Searching over biaxial strain in the (001) plane for a target mean nearest-neighbour distance in MgSn2O3 (P4/nmm)

I looked for the biaxial strain in the (001) plane at which MgSn2O3 (P4/nmm) has a mean nearest-neighbour distance of 2.148 Å, allowing 0.001 Å either way, and used rev-vdW-DF2 in VASP for every run. Runs can be done at -2.25, -1.5, -0.75 and 0 % and at no other setting.

I began with a run at 0 % and got 2.165 Å. The current value is too high. Stretching a crystal usually moves its atoms apart, so I chose −1.5 % as the next setting. It gave 2.148 Å. Since this lies within the tolerance, no further runs were needed. The search took two runs in total.